Screening crystals of space group I-4 for a target band gap

Aim: find among 10 crystals of space group I-4 one whose band gap is 2.6 eV, within 0.1 eV. Candidates are run one by one with PBE in Quantum ESPRESSO.

The table below gives the volume per atom of every candidate, taken from earlier calculations.

| candidate | volume per atom (Å³) |
|---|---|
| ZnIn2Te4 | 34.97 |
| Cu2HgSnS4 | 22.00 |
| MgZnCd2Se4 | 27.38 |
| Cu2GePbSe4 | 26.06 |
| Li2ZnSnS4 | 21.90 |
| SrHfTiPbO6 | 13.21 |
| Ag2GePbSe4 | 29.67 |
| LiSiBO4 | 9.72 |
| ZrSi4GeN8 | 11.00 |
| Au2GePbSe4 | 29.06 |

Previous results suggest that, for crystals of space group I-4, the band gap is mostly smaller where the volume per atom is larger. Candidates are picked with this in mind. The first candidate is MgZnCd2Se4, and its band gap comes out as 1.1 eV. Below target, hence a candidate with a smaller volume per atom: Li2ZnSnS4, with 21.90 Å³, giving 2.1 eV. That is too low, so a crystal with a smaller volume per atom is next: SrHfTiPbO6, whose volume per atom is 13.21 Å³. It gives 2.6 eV. That matches the target of 2.6 eV. Search closed after three runs.